For NiPtSiGe (Pm), we look for the biaxial strain in the (010) plane at which the volume per atom equals 14.551 Å³ to within 0.010 Å³. Each run uses PBE in VASP. Calculations can be done at -1.5, -1, -0.5 and 0 % only, which sets the resolution of the answer.

Starting from 0 %, the calculation returns 14.587 Å³. The current result is too high, and stretching a crystal usually gives it more volume. The search accordingly continues with -0.5 % and obtains 14.531 Å³. Neither -0.5 % nor 0 % meets the tolerance, although the target of 14.551 Å³ lies between their results and the two settings are neighbours. The closest result is 14.531 Å³, from -0.5 %. Drawing a straight line between both results gives about -0.32 % for the target.